Goal: find the pressure at which BaTiO3 (R3m) has a minimum direct gap of 2.49 eV, within 0.04 eV. We use PBEsol calculations in the unnamed code. Values are available at -2, -1, 0, 0.3, 1.5, 3, 5, 7.5 and 10 GPa. Other settings have no entries.

The first run, at 0 GPa, gives 2.62 eV. This is above the target, and the direction is not yet known. The next run is at 0.3 GPa and gives 2.59 eV. A linear estimate places the target at about 1.30 GPa. So the next run is at 1.5 GPa, which gives 2.49 eV. The target is met within the tolerance. The search ends after three runs.